### A search over strain along [1-100] under uniaxial stress for a chosen minimum direct gap of ZnSnO3 (R3c)

This search concerned the strain along [1-100] under uniaxial stress needed for ZnSnO3 (R3c) to reach a minimum direct gap of 2.196 eV, within 0.010 eV. The minimum direct gap was calculated with AK13, using VASP. Before these calculations, the structures had been relaxed using r2SCAN. Runs were possible at 0, +1.5, +3 and +4.5 % and at no intermediate or further settings.

The first run, at 0 %, gave 2.252 eV. At the outermost setting the value was too high. This left the settings on one side only, and of these +3 % was taken next. It gave 2.126 eV.

Drawing a straight line through the last two results placed the target near +1.3 %. The closest setting available was +1.5 %, and it gave 2.192 eV. The search was therefore finished, having reached 2.196 eV within the tolerance.